### A search among crystals that contain magnesium for a given band gap

The following question is considered: which of 11 crystals that contain magnesium has a band gap of 4.80 eV, within 0.20 eV? The band gap is obtained with PBE+D3(BJ) in SIESTA 5.4.2, one candidate after another. Relaxation of the crystal structures had been carried out with PBEsol before the present calculations were made.

The table below lists the known mean atomic mass of each candidate.

```
candidate          mean atomic mass (u)
Mg2Zn2OF6 (Pmmn)                     28
MgAl4CdS8 (F-43m)                    36
MgCdSe2 (P3m1)                       74
Mg2SiGeO6 (Cc)                       25
Mg2SiO4 (spinel)                     20
MgHg7O8 (P3m1)                       97
MgCd4Se5 (I-4m2)                     87
MgSiO3 (C2/c)                        20
MgSiO3 (Ibam)                        20
MgZn3O4 (Amm2)                       36
MgCu2SnS4 (I-4)                      50
```

The selection makes use of the observation, from earlier results for crystals that contain magnesium, that a higher mean atomic mass is mostly accompanied by a smaller band gap.

A value of 0.52 eV results for MgCu2SnS4, the first candidate.

The value is too low. The next candidate is therefore Mg2SiO4, whose mean atomic mass is lower, at 20 u, and for which 4.91 eV is obtained.

The result lies within the tolerance of the target, so this is the crystal that was looked for, and the search is concluded after two runs.